Target: a change in volume per atom of −13.408 % for CsCrP2Se7 (C2), within 0.400 %. The setting to vary is the pressure. All runs use PET-OMat-S in UPET 0.3.1. Settings are fixed in advance. They are 0.5, 1, 1.5 and 2 GPa, and runs are possible at these only.

At 0.5 GPa, the first calculation gives −4.882 %. Run one sat at the edge of the available settings. It came out too high. The remaining candidates all lie on one side. Next is 1.5 GPa. Its value is −11.525 %.

A linear estimate from the last two runs points to about 1.78 GPa. The closest setting that can be used is 2 GPa. The result there is −13.538 %. The result meets the target of −13.408 % within the tolerance. The search stops after three runs.

Below is the full list of runs. The rows follow the order of the calculations.

```
pressure (GPa)  change in volume (%)
0.5                           −4.882
1.5                          −11.525
2                            −13.538
```